The question is this. Which of 13 films that contain gallium has an electron affinity of 3.72 eV, within 0.08 eV? The electron affinity is calculated for one candidate at a time, with HSE06 in VASP. The structures used here come from an earlier relaxation with r2SCAN.

The table below gives the band gap of each candidate, taken from earlier calculations.

```json
[
  {"candidate": "MgScGa(110)", "crystal structure": "half-Heusler", "film": "6.8 Å", "band gap (eV)": 0.18},
  {"candidate": "GaSb(110)", "crystal structure": "zinc blende", "film": "11.0 Å", "band gap (eV)": 1.13},
  {"candidate": "Al2GaInSb4(010)", "crystal structure": "Cm", "film": "11.0 Å", "band gap (eV)": 1.15},
  {"candidate": "Al3GaIn2As3P3(010)", "crystal structure": "Cm", "film": "18.2 Å", "band gap (eV)": 1.80},
  {"candidate": "GaCuSe2(110)", "crystal structure": "I-42d", "film": "4.0 Å", "band gap (eV)": 3.07},
  {"candidate": "Al3Ga2Sb4P(11-20)", "crystal structure": "R3m", "film": "8.5 Å", "band gap (eV)": 1.39},
  {"candidate": "GaP(0001)", "crystal structure": "R-3m", "film": "6.4 Å", "band gap (eV)": 2.65},
  {"candidate": "Ga2AgAsSe2(100)", "crystal structure": "I-4m2", "film": "4.0 Å", "band gap (eV)": 0.95},
  {"candidate": "AlGa2Sb2As(11-20)", "crystal structure": "P3m1", "film": "6.4 Å", "band gap (eV)": 0.75},
  {"candidate": "Ga3In2As5(010)", "crystal structure": "Cm", "film": "4.1 Å", "band gap (eV)": 2.26},
  {"candidate": "Ga2GeS(110)", "crystal structure": "I-42d", "film": "7.9 Å", "band gap (eV)": 1.61},
  {"candidate": "Sc5GaN6(010)", "crystal structure": "C2/m", "film": "14.1 Å", "band gap (eV)": 1.63},
  {"candidate": "Al2Ga3Sb5(100)", "crystal structure": "Imm2", "film": "6.5 Å", "band gap (eV)": 0.61}
]
```

The choice is guided by a trend. For films that contain gallium, those with a larger band gap mostly show a smaller electron affinity.

The search starts with Ga2AgAsSe2(100), which gives 3.93 eV.

Too high. We move to a larger band gap and select Al2GaInSb4(010), with 1.15 eV. There the value is 3.98 eV.

Contrary to the guide, Al2GaInSb4(010) took us further from the target. Evidently the band gap does not decide everything. We go on. Since the result lies above the target, I pick Ga2GeS(110), whose band gap is larger at 1.61 eV. It gives 3.66 eV.

The result matches the target of 3.72 eV. This crystal is the one sought.